Matching a target effective electron mass within crystals that contain antimony

Among 10 crystals that contain antimony, we look for an effective electron mass of 0.46 mₑ within 0.01 mₑ, running vdW-DF-C09 calculations in SIESTA for one candidate at a time.

The following table collects the band gap of the candidates from earlier calculations.

| candidate | structure | band gap (eV) |
|---|---|---|
| K4AgAuSbAs | Cm | 1.145 |
| ScGe2SbTe5 | P3m1 | 0.351 |
| LiSbSO | R3m | 1.472 |
| Ge2Sb2Te4S | R3m | 0.316 |
| TaSbO5 | Pm | 0.593 |
| LiSbSeO | R3m | 1.341 |
| CdSb2 | Pna2_1 | 0.657 |
| SbSeS | C2/m | 0.573 |
| Na2NbSbO6 | R-3 | 2.135 |
| Li2TaSbO6 | R-3 | 2.615 |

The search relies on earlier results for crystals that contain antimony, in which a larger band gap mostly comes with a larger effective electron mass.

For LiSbSeO, the first candidate, we get 0.37 mₑ.

To bring the value up, we take LiSbSO, a crystal with a larger band gap of 1.472 eV. The result is 0.46 mₑ.

This crystal is the one the search looks for, so it ends here.